## Adjusting biaxial strain in the (110) plane to reach a chosen mean nearest-neighbour distance in PbO (P4/nmm)

The task was to determine at which biaxial strain in the (110) plane PbO (P4/nmm) has a mean nearest-neighbour distance of 2.324 Å to within 0.001 Å. I answered it with LDA runs in SIESTA 5.4.2. The available settings are limited to -1.5, 0, +1.5 and +3 %, and I have no runs at any other value.

I started at +3 % and obtained 2.339 Å. So far the result is too high. It is known that stretching a crystal usually moves its atoms apart. On that basis I continued with +1.5 %, which gave 2.333 Å.

The last step went the right way but not far enough, so I ran 0 % next. It gave 2.326 Å. I continued in the same direction to -1.5 %, since the previous step had not gone far enough. It gave 2.319 Å. This search stops without a setting that meets the tolerance. The target of 2.324 Å falls between the results of the adjacent settings -1.5 % and 0 %, and neither is close enough. The best available is 0 %, which gave 2.326 Å. A linear estimate between them places the target at about -0.4 %.